Suppose we need the lattice parameter c of ScInN2 (C2/m) to be 5.57 Å, within 0.02 Å. Calculations with PBEsol in GPAW tell us which share of In replaced by Al achieves this. Calculations are available only at the following settings: 0, 33.3, 66.7 and 100 %.

We begin at 66.7 % and obtain 5.36 Å. Since the result is too low and one point says nothing about the trend, we add a run at 33.3 %. It gives 5.45 Å. Continuing in the same direction to 0 % gives 5.58 Å, as the previous step had not gone far enough. This is within the tolerance, so the search ends here after three runs. For reference, an interpolation between the runs gives about 2.6 % for exactly 5.57 Å.